We searched for the biaxial strain in its plane that brings the ionisation energy of Sn2CO2 (single layer) to 7.108 eV within 0.010 eV, using PBE in ABINIT. Structures were relaxed beforehand with PBEsol. The possible settings are 0, +1.5, +3 and +6 %, and no others.

A first calculation at 0 % yields 7.139 eV. With the first run at an extreme setting and its value too high, the search can only continue to one side. +3 % gives 7.006 eV.

The target lies between the results at 0 % and +3 %, so the next run is at +1.5 %. It gives 7.078 eV. No available setting reaches 7.108 eV within tolerance. It lies between the results for the neighbours 0 % and +1.5 %, of which +1.5 % is closer, with 7.078 eV. A straight line between them gives about +0.8 %.